**Searching crystals that contain hafnium for a wanted value of mean nearest-neighbour distance**

The target was a mean nearest-neighbour distance of 1.9970 Å, with a tolerance of 0.0200 Å, and the candidates were 9 crystals that contain hafnium. Each run used PBE in VASP and covered a single candidate.

We already had the mean atomic mass for all candidates, as shown in the table.

| candidate | structure | mean atomic mass (u) |
|---|---|---|
| HfGeO4 | Pmmm | 52.5 |
| ZrHfSi2O8 | I-4 | 37.8 |
| La2Hf2O7 | Fd-3m | 67.9 |
| HfPtSi2 | Pmn2_1 | 107.4 |
| ZrHfTi2O8 | P-4m2 | 41.1 |
| Ba2Sr2ZrHf3O12 | P-1 | 63.4 |
| BaSrHf2S6 | P-6m2 | 77.4 |
| ZrHfTiNi3Sn3 | Cm | 94.4 |
| ZrHf5C2N4 | C2/m | 88.6 |

Earlier data on crystals that contain hafnium showed a higher mean atomic mass mostly paired with a larger mean nearest-neighbour distance. The next candidate was chosen with this in mind.

1. For the first candidate, Ba2Sr2ZrHf3O12, the calculation gave 2.2194 Å.
2. Since the last result was too high, a candidate with a lower mean atomic mass was taken. For HfGeO4 (52.5 u), 1.9831 Å was obtained.

The result was within the tolerance of the target, which identified this crystal as the one sought.